The exercise asked at which pressure the volume per atom of Se (P3_221) reached 21.92 Å³, within 0.10 Å³. Calculations with PBE+D3(BJ) in VASP were used to answer it. The available settings were 0, 1.5, 3, 4.5 and 6 GPa, and no calculations were made between or beyond them.

We began at 1.5 GPa and obtained 23.17 Å³.

Given a value that was too high, and given that pressure lowers the volume per atom, the search moved to 4.5 GPa. The calculation returned 21.65 Å³.

The runs at 1.5 GPa and 4.5 GPa fell on either side of the target. A run at 3 GPa, between them, gave 22.31 Å³.

The settings 3 GPa and 4.5 GPa were neighbours, and the target of 21.92 Å³ lay between their results. Neither result fell within the tolerance, so the search ended without a match. The closer of the two was 4.5 GPa, with 21.65 Å³. A straight line between the two results reached the target at about 3.9 GPa.